### Screening crystals of space group F-43m that contain molybdenum by density of states near the Fermi level

Among 12 crystals of space group F-43m that contain molybdenum, I look for one with a density of states near the Fermi level of 1.20 states/eV per atom, allowing 0.05 states/eV per atom either way. Each candidate is calculated separately with PBEsol in GPAW.

For each candidate, the volume per atom is known from earlier calculations and is given here.

```
candidate  volume per atom (Å³)
HfCo4Mo                  12.331
TiTaIrMo                 15.403
TaRuWMo                  15.436
CoNi2Mo                  11.524
Mn2PtMo                  13.700
ZrCo4Mo                  12.413
ZrTiIrMo                 16.066
TiCo4Mo                  11.707
TiIrWMo                  14.977
TaNbMo4                  16.662
NbCo4Mo                  11.957
ZrHfMo4                  17.657
```

For crystals of space group F-43m that contain molybdenum, earlier results suggest that the density of states near the Fermi level is mostly lower where the volume per atom is larger. I let this guide the search.

1. My first calculation is for ZrHfMo4, and it gives 0.54 states/eV per atom.
2. Too low, so the next candidate should have a smaller volume per atom. I pick TiIrWMo, with 14.977 Å³, which gives 0.75 states/eV per atom.
3. To bring the value up, I go to a crystal with a smaller volume per atom: Mn2PtMo (13.700 Å³). It gives 1.18 states/eV per atom.

This crystal meets the requirement, so no further candidates need to be checked.